### The formation energy of crystals that contain magnesium and the search for a target value

Which of 15 crystals that contain magnesium has a formation energy of -1.05 eV/atom, within 0.06 eV/atom? The formation energy is calculated with PBE+D3(BJ) in VASP, one candidate at a time. Each candidate's mean nearest-neighbour distance is known from earlier calculations and appears in the following table.

| candidate | structure | mean nearest-neighbour distance (Å) |
|---|---|---|
| Mg2SbI | R3m | 2.76 |
| Mg2ZrGeO6 | Pmm2 | 1.90 |
| MgCuO2 | P4mm | 2.00 |
| MgSnO2 | P2_1/m | 2.04 |
| MgSe | wurtzite | 2.56 |
| MgZnCl4 | P2/m | 2.48 |
| MgSn5O6 | P4mm | 2.18 |
| Mg2AsI | R3m | 2.60 |
| Mg2PI | R3m | 2.53 |
| MgCuO2 | P4/mmm | 2.00 |
| LiMgAs | P4/nmm | 2.58 |
| LiMgBi | P4/nmm | 2.85 |
| MgSnP2 | R3m | 2.48 |
| Mg3As2 | Pn-3m | 2.65 |
| MgH2O2 | P-3m1 | 1.20 |

Among crystals that contain magnesium, a larger mean nearest-neighbour distance mostly goes with a higher formation energy, according to earlier results. The choice of candidate follows this.

First up is MgSe, with a result of -1.23 eV/atom.

Since the value is too low, Mg3As2 follows, with its larger mean nearest-neighbour distance of 2.65 Å. The result is -0.43 eV/atom.

That is too high, so a crystal with a smaller mean nearest-neighbour distance comes next: LiMgAs, with 2.58 Å. It gives -0.73 eV/atom.

After three runs, the search ends without a match. The results and the search rule point to a mean nearest-neighbour distance between 2.56 Å and 2.58 Å, and none of the remaining untried candidates lies in that range. The closest was MgSe, with -1.23 eV/atom.